Exercise: which of 8 crystals of three elements has an elastic constant C33 of 139.4 GPa, within 4.0 GPa? The elastic constant C33 is calculated with PBEsol+D3 in SIESTA, one candidate at a time. We already know the volume per atom of every candidate from earlier calculations. The values are as follows.

| candidate | structure | volume per atom (Å³) |
|---|---|---|
| SrMgSe2 | R-3m | 24.456 |
| Al2SeS | P6_3mc | 22.729 |
| GaIn3Se4 | P3m1 | 27.292 |
| In2TeSe | P6_3mc | 31.725 |
| P2Te2Se | R-3m | 23.541 |
| LiInO2 | R-3m | 10.809 |
| ZnCdTe2 | P3m1 | 30.924 |
| ZnSiN2 | R3m | 10.329 |

To choose, we look at earlier results for crystals of three elements. There, a lower elastic constant C33 mostly goes with a larger volume per atom.

Start with Al2SeS. Its elastic constant C33 is 51.5 GPa. The value is below the target. The next candidate should have a smaller volume per atom. We take LiInO2, whose volume per atom is 10.809 Å³. The result is 140.4 GPa. This matches the target of 139.4 GPa, so this crystal is the answer.